At which pressure does the density of TaSi (P6_3/mmc) come to 8.61 g/cm³, within 0.02 g/cm³? Calculations with r2SCAN, carried out in VASP 6.6.1, are used to answer this. Only the settings 0, 1.5, 3 and 4.5 GPa are available for the runs.

At 0 GPa, the first calculation yields 8.38 g/cm³. With the value too low, the choice of the next setting follows from physics: pressure raises the density. The run at 3 GPa gives 8.57 g/cm³. The change was in the right direction but too small. Moving further, to 4.5 GPa, gives 8.66 g/cm³. The search ends without a setting that reaches 8.61 g/cm³ within the tolerance. Between the neighbouring settings 3 GPa and 4.5 GPa the target is crossed, but neither result is close enough. Of the two, 3 GPa comes closest with 8.57 g/cm³. Interpolating linearly gives about 3.7 GPa.

The table below summarises every run described so far, arranged in the order of execution.

| pressure (GPa) | density (g/cm³) |
|---|---|
| 0 | 8.38 |
| 3 | 8.57 |
| 4.5 | 8.66 |